I looked for the biaxial strain in the (110) plane at which the maximum zone-centre phonon frequency without LO shift of ZnO2 (Pa-3) hits 879.8 cm⁻¹ (tolerance 0.4 cm⁻¹), using r2SCAN in the unnamed code. Runs are only available at -0.5, 0, +0.5 and +1 %.

Starting at 0 %: 882.5 cm⁻¹. Too high, but one run can't show which way to move. A second run at −0.5 %: 886.0 cm⁻¹.

Drawing a straight line through the last two results gives about +0.39 %. At +0.5 %, the closest setting, the result is 879.9 cm⁻¹. That is within the tolerance, so the search stops here.